Finding the pressure that gives NaLiNb2O6 (R3) a chosen change in volume per atom

The aim was to find the pressure that brings the change in volume per atom of NaLiNb2O6 (R3) to -2.302 %, within 0.300 %. I calculated it with PBE in CP2K. The answer has to come from runs at 1.5, 3, 4.5 and 6 GPa, as I cannot run at any other setting.

I started at 4.5 GPa, which gives -4.272 %. Since the result is too low and one run cannot show the direction, I ran a second calculation at 6 GPa. The result is -5.401 %.

Drawing a straight line through the last two points puts the target at about 1.9 GPa. At 1.5 GPa, the closest available setting, the result is -1.565 %. A straight line through the last two runs reaches the target at about 2.4 GPa. The nearest setting available is 3 GPa, which gives -2.981 %. Between the adjacent settings 1.5 GPa and 3 GPa, the results bracket -2.302 %, but both miss it by more than the tolerance. The closest is 3 GPa, which gives -2.981 %. Interpolating linearly, I would expect -2.302 % at about 2.3 GPa.